Choice of strain along [1-100] under uniaxial stress for a target density in W4Te3S5 (P3m1)

We look for the strain along [1-100] under uniaxial stress at which W4Te3S5 (P3m1) has a density of 8.642 g/cm³, within 0.007 g/cm³. The runs use vdW-DF-cx in SIESTA 5.4.2. Admissible settings: -1, 0, +1 and +2 %. No intermediate values can be computed.

Starting at 0 % gives 8.742 g/cm³.

The current result is too high. It is known that stretching a crystal usually lowers its density. The search therefore moves to +1 %, which yields 8.698 g/cm³.

Fitting a straight line to the last two runs gives roughly +2.3 %. The closest setting is +2 %, where the value is 8.644 g/cm³.

The result lies within the tolerance, and the search stops here, after three runs.

The runs described above are listed below in the order in which they were made.

| strain (%) | density (g/cm³) |
|---|---|
| 0 | 8.742 |
| 1 | 8.698 |
| 2 | 8.644 |